Adjustment of the biaxial strain in the (0001) plane for a chosen mean nearest-neighbour distance of GaSe (R3m)

I searched for the biaxial strain in the (0001) plane at which the calculated mean nearest-neighbour distance of GaSe (R3m) equals 2.4654 Å within 0.0010 Å. All runs used SevenNet-0+D3(BJ) in SevenNet 0.13.0. I could run the calculations only at the following settings: -2, -1, 0, +1 and +2 %.

The starting point was 0 %, where the value came out as 2.4594 Å. The last result was too low, and because stretching a crystal usually moves its atoms apart, the following run used +1 %. It returned 2.4659 Å. This is within the tolerance, so the search ended there after two runs. Between the runs, the value of 2.4654 Å would be met exactly at roughly +0.92 %.